Calculations with PBEsol in the unnamed plane-wave code are used to find the biaxial strain in the plane normal to [001] at which the band gap of ZrTiO4 (P2_12_12) matches 2.66 eV, with a tolerance of 0.01 eV. Runs were possible at -1.62, -0.69, 0 and +1.03 % only, and the discussion below is confined to these settings.

A first run is made at -1.62 %, yielding 2.84 eV.

The value obtained at the extreme setting used first is too high. This leaves only the settings on one side to be examined, beginning with -0.69 %, for which the calculation gives 2.82 eV.

The value moved towards the target but did not reach it. A calculation further along, at 0 %, gives 2.78 eV.

The last step moved the value in the right direction but not far enough. The next calculation is therefore made further on, at +1.03 %, and gives 2.67 eV.

With this result, the target of 2.66 eV is met within the tolerance, and the search concludes after four runs.